We search 11 crystals of space group I4/mmm that contain nitrogen for a band gap of 0.41 eV, within 0.06 eV, with one PBE calculation in GPAW per candidate. All crystal structures were relaxed beforehand with PBEsol.

For all candidates, the mean atomic mass is known beforehand and listed below.

| candidate | mean atomic mass (u) |
|---|---|
| Sc2GaN3 | 34 |
| YAlIn2N4 | 50 |
| YSc2N3 | 37 |
| Ti2NbN3 | 38 |
| Li2CN2 | 11 |
| HfMo2CN2 | 68 |
| Hf2TiCN2 | 74 |
| Sc2InN3 | 41 |
| HfTi2CN2 | 52 |
| Li2SiN2 | 14 |
| Li2GeN2 | 23 |

For crystals of space group I4/mmm that contain nitrogen, earlier results indicate that the band gap is mostly smaller where the mean atomic mass is higher. This guides the choice. We start with Li2SiN2, whose band gap comes out as 1.03 eV. The value exceeds the target, so Li2GeN2, with a higher mean atomic mass of 23 u, comes next and gives 1.43 eV. The result for Li2GeN2 moved away from the target, against the rule of thumb, so the mean atomic mass is not all that counts. The search continues. A higher mean atomic mass should lower the result, so Ti2NbN3 (38 u) is calculated next, giving 0.00 eV. The straight line through the last two results reaches the target near a mean atomic mass of 34 u. The nearest candidate left is Sc2GaN3 (34 u), with 0.43 eV. This is the crystal sought, and the search ends.